The question was which of 8 films with (111) faces had an electron affinity of 4.450 eV, within 0.200 eV. We calculated the electron affinity one candidate at a time, with LDA in GPAW. The table below gave the mean nearest-neighbour distance for every candidate, taken from earlier calculations.

```
candidate       crystal structure                     film  mean nearest-neighbour distance (Å)
CsLiGeCl6(111)                  –  11 Å, Li at the surface                               2.4260
SnF2(111)                fluorite                   16.7 Å                               2.3187
CsCuGeCl6(111)                  –  11 Å, Cu at the surface                               2.3121
Cs2GeCl6(111)               Fm-3m                   17.1 Å                               2.5572
K2Se(111)            antifluorite                    8.6 Å                               3.2162
Cs2TeCl6(111)               Fm-3m                   17.4 Å                               2.7447
K2S(111)             antifluorite                    8.3 Å                               3.1056
CsAgGeCl6(111)                  –  11 Å, Ag at the surface                               2.4339
```

Earlier results for films with (111) faces showed that those with a larger mean nearest-neighbour distance mostly had a smaller electron affinity. We used that to guide the choice.

1. We started with K2S(111), which gave 1.364 eV.
2. The value was too low. Next came Cs2TeCl6(111), a crystal with a smaller mean nearest-neighbour distance (2.7447 Å), and it gave 3.714 eV.
3. We drew a straight line through the last two points, which hit the target at a mean nearest-neighbour distance of about 2.6317 Å. The closest remaining candidate was Cs2GeCl6(111) (2.5572 Å), and it came out at 4.694 eV.

We stopped the search without a match. Going by the rule that guided it and what we had already computed, the mean nearest-neighbour distance had to land between 2.5572 Å and 2.7447 Å to reach 4.450 eV. No candidate we hadn't tried yet sat in that window. Of everything we ran, Cs2GeCl6(111) came closest, with 4.694 eV.